Sr2InPd2 (C2/c): formation energy against share of Sr replaced by Ca

The question is what share of Sr replaced by Ca brings the formation energy of Sr2InPd2 (C2/c) to −0.652 eV/atom, give or take 0.003 eV/atom. It is settled by PBEsol calculations in VASP. Runs are possible only at 0, 25, 50, 75 and 100 %.

At 75 %, the first calculation gives −0.685 eV/atom. That is too low, and one run does not show which way to go. A second run at 100 % gives −0.707 eV/atom. Further from the target than before. Reversing direction, the run at 50 % gives −0.667 eV/atom. The last two runs, joined by a straight line, point to about 31 %. The run is made at 25 %, the nearest setting, and gives −0.653 eV/atom. The result is within the tolerance. The search is complete after four runs.

The runs so far, listed in the order in which they were carried out.

```
share replaced (%),formation energy (eV/atom)
75,-0.685
100,-0.707
50,-0.667
25,-0.653
```